**Search among films with (100) faces for a target ionisation energy**

Which of 11 films with (100) faces has an ionisation energy of 4.46 eV, within 0.10 eV? Ionisation energy is calculated for one candidate at a time with r2SCAN in the unnamed plane-wave code. The table lists the mean nearest-neighbour distance of every candidate, taken from earlier calculations.

<table>
<tr><th>candidate</th><th>crystal structure</th><th>film</th><th>mean nearest-neighbour distance (Å)</th></tr>
<tr><td>Sc5AlN6(100)</td><td>C2/m</td><td>6.6 Å</td><td>2.1320</td></tr>
<tr><td>CdSn4Se5(100)</td><td>I4/m</td><td>18.6 Å</td><td>2.7384</td></tr>
<tr><td>MgZn2Hg2Te5(100)</td><td>I-4m2</td><td>8.9 Å</td><td>2.6794</td></tr>
<tr><td>SnO2(100)</td><td>rutile</td><td>12.1 Å</td><td>2.0340</td></tr>
<tr><td>Mg2AlAgS4(100)</td><td>I-42m</td><td>11.3 Å</td><td>2.3024</td></tr>
<tr><td>AgSbS(100)</td><td>Pnma</td><td>6.2 Å</td><td>2.4399</td></tr>
<tr><td>CsAg3S2(100)</td><td>C2/m</td><td>14.6 Å</td><td>2.6497</td></tr>
<tr><td>ScPO4(100)</td><td>I-4</td><td>8.6 Å</td><td>1.5894</td></tr>
<tr><td>LaBiTeO2(100)</td><td>I4mm</td><td>6.1 Å</td><td>2.4482</td></tr>
<tr><td>LiInO2(100)</td><td>I4_1/amd</td><td>4.3 Å</td><td>2.1339</td></tr>
<tr><td>In5Sb2P3(100)</td><td>Imm2</td><td>6.5 Å</td><td>2.6009</td></tr>
</table>

The choice of the next candidate follows a trend seen in earlier results for films with (100) faces: a larger mean nearest-neighbour distance mostly comes with a lower ionisation energy.

First calculated: Mg2AlAgS4(100), with an ionisation energy of 6.49 eV.

Since the value is above the target, CdSn4Se5(100) is chosen for its larger mean nearest-neighbour distance (2.7384 Å). Result: 4.43 eV.

The crystal sought has been found, after two runs.